### Adjusting biaxial strain in the (100) plane to reach a target in-plane stress for NaTi2BiO6 (C2/m)

This section determines the biaxial strain in the (100) plane for which the in-plane stress of NaTi2BiO6 (C2/m) is 1.3 GPa within 0.3 GPa. All runs use PBE in VASP. Runs are available at -2, -1, +1 and +2 % and at no intermediate or further settings.

At −1 %, the first calculation gives −1.4 GPa. It is known that more stretching needs more tensile stress. With the current value too low, this points to +1 % as the next setting. The run gave 1.4 GPa.

The result is within the tolerance, which ends the search. In total, two runs were needed. Interpolated between the calculated points, the setting for exactly 1.3 GPa is about +0.93 %.